# Search among point defects in crystals that contain aluminium for a given defect formation energy

Sought among 8 point defects in crystals that contain aluminium: a defect formation energy of 3.02 eV, within 0.10 eV. Candidates are calculated one at a time with PBEsol in the unnamed code.

Below are the outward shifts of the neighbours of all candidates, as calculated earlier.

```
candidate   crystal structure                                             defect  mean outward shift of neighbours (Å)
AlGaInSb3                  Cm                Ga-on-In antisite, cell of 36 atoms                                 -0.13
Li3AlGa2O6                 Cm          O vacancy (site 2 of 4), cell of 35 atoms                                  0.11
AlIn2AsP2                  Cm                In-on-Al antisite, cell of 36 atoms                                  0.14
AlInIr6                P4/mmm                Ir-on-Al antisite, cell of 32 atoms                                 -0.01
TaNb3Al12                P2/m  Nb-on-Al antisite (site 6 of 6), cell of 32 atoms                                  0.02
TiNbAl12W2               Pmmm  Ti-on-Al antisite (site 4 of 6), cell of 32 atoms                                 -0.01
AlIn6Sb7                   R3  Al-on-In antisite (site 2 of 2), cell of 42 atoms                                 -0.12
Sc2AlGaN4                 I-4                       Al vacancy, cell of 31 atoms                                  0.50
```

In earlier results for point defects in crystals that contain aluminium, outward shifts of the neighbours and defect formation energies mostly rise together: a larger outward shift of the neighbours usually means a higher defect formation energy. This guides the choice.

1. Starting with the Al-on-In antisite in AlIn6Sb7: defect formation energy -0.04 eV.
2. Below the target, so a larger outward shift of the neighbours is tried next. The O vacancy in Li3AlGa2O6, at 0.11 Å, gives 2.98 eV.

Close enough to 3.02 eV, so this is the crystal sought.